The biaxial strain in the (001) plane at which Zn2SeS (P-4m2) reaches a given density

To find the biaxial strain in the (001) plane at which Zn2SeS (P-4m2) has a density of 4.856 g/cm³ (within 0.008 g/cm³), calculations were run with PBEsol using VASP. Within this data set, results can only be looked up at -1, 0, +1 and +2 %.

Starting at 0 %, the calculation gives 4.831 g/cm³.

Because stretching a crystal usually lowers its density, a value that is too low tells us which side to search next. The next setting is -1 %, with a result of 4.872 g/cm³.

The search ends without a match. Of the available settings, -1 % and 0 % are neighbours, and their results fall on either side of 4.856 g/cm³. Neither lies within the tolerance. The nearer one is -1 %, at 4.872 g/cm³. Interpolating linearly between them gives about -0.6 % for the target.